Calculations with rigid-ion Morse in LAMMPS were used to find the biaxial strain in the (010) plane that brings the volume per atom of SiGeO4 (P2_1/c) to 8.92 Å³ within 0.02 Å³. Within this data set, the setting takes the values -2.4, -1.2, 0, +1.2 and +2.4 % only.

Starting at 0 %, the calculation gives 8.88 Å³. The value obtained so far is too low, and stretching a crystal usually gives it more volume. The search therefore moved to +2.4 %, where the result is 9.12 Å³. The target is bracketed by the runs at 0 % and +2.4 %. A run at +1.2 %, between them, yields 9.00 Å³. The results at the neighbouring settings 0 % and +1.2 % enclose the target of 8.92 Å³, and both miss it by more than the tolerance. The closest value, 8.88 Å³, belongs to 0 %. Linear interpolation places the target near +0.4 %.